This section looks for the biaxial strain in its plane that brings the minimum direct gap of WTeSe (single layer) to 1.36 eV within 0.01 eV. Each run is a PBEsol calculation in GPAW 26.7.0. You can pick from 0, +0.75, +1.5 and +2.25 %, and no other settings are possible for the runs.

Our starting point is 0 %, with a result of 1.43 eV.

The first run used the setting at one end of the range, and its result was already too high. That leaves only the settings on one side, so the next run uses +1.5 %, which gives 1.28 eV.

A linear estimate from the last two runs points to about +0.70 %. We take +0.75 %, the closest available setting, and get 1.36 eV.

This value is close enough to the target, and we stop after three runs.

The table below lists every run described above, in the order in which it was made.

| strain (%) | minimum direct gap (eV) |
|---|---|
| 0 | 1.43 |
| 1.5 | 1.28 |
| 0.75 | 1.36 |